GeS (rock salt): the share of S replaced by Te that gives a lattice parameter a of 5.650 Å within 0.030 Å is sought. Each run uses PBE in CP2K. We can compute at 0, 25, 50, 75 and 100 %, and at no setting in between.

Run 1: 50 %, result 5.783 Å. Result too high, direction unknown. At 100 %: 6.028 Å.

A straight line through the last two runs reaches the target near 23 %. Nearest available setting 25 % gives 5.630 Å. This is within tolerance of the target, so the search ends.

Below is each run from this entry, listed in the order it was made.

```
share replaced (%)	a (Å)
50	5.783
100	6.028
25	5.630
```